The target is an in-plane stress of 2.01 GPa ± 0.40 GPa for NbW2MoS8 (Pmm2). The required biaxial strain in the (010) plane is found from GFN1-xTB runs in tblite 0.8.0. The accessible settings are restricted to -2, -1, +1 and +2 %.

The first run, at -2 %, gives -4.23 GPa. Because more stretching needs more tensile stress, a value that is too low points to +1 %. It gives 1.87 GPa. The result lies within tolerance, so the search stops after two runs.